Calculations with MACE-MPA-0 in MACE determine at which biaxial strain in the (001) plane the mean nearest-neighbour distance of AlAs (zinc blende) reaches 2.467 Å within 0.001 Å. Calculations are available only at -2.25, -1.5, -0.75 and 0 %.

Starting at 0 %, the result is 2.476 Å. The result is too high. It is known that stretching a crystal usually moves its atoms apart, which points to -1.5 %. The run at -1.5 % gives 2.467 Å. The result matches the target of 2.467 Å within tolerance, and no further runs are needed.